Which of the crystals with the Heusler structure has the wanted mean nearest-neighbour distance?

We look for a crystal among 12 crystals with the Heusler structure whose mean nearest-neighbour distance is 2.48 Å, within 0.03 Å. The mean nearest-neighbour distance is calculated with MACE-MPA-0, using MACE 0.3.16, for one candidate after the other.

The following table shows the known mean atomic mass of each candidate.

```
candidate  mean atomic mass (u)
LiPd2Sb                   85.39
LiZn2Ag                   61.39
MnNi2Si                   50.10
CuRu2Sn                   96.10
SmLuIn2                  138.74
Ca2NdIn                   84.80
AlCoAg2                   75.41
GaCoCu2                   63.94
NbAlOs2                  125.09
MnMo2Si                   68.73
LiGa2Au                   85.84
Al2CoNi                   42.90
```

The choice of candidate is guided by earlier results for crystals with the Heusler structure, in which a higher mean atomic mass mostly came with a larger mean nearest-neighbour distance.

A first calculation for SmLuIn2 gives 3.27 Å. Since the result is above the target, we look for a lower mean atomic mass. LiZn2Ag, at 61.39 u, gives 2.71 Å. That is too high. Moving to a lower mean atomic mass, we take Al2CoNi, whose mean atomic mass is 42.90 u. Its result is 2.48 Å. With a result this close to 2.48 Å, this crystal is the answer, found after three runs.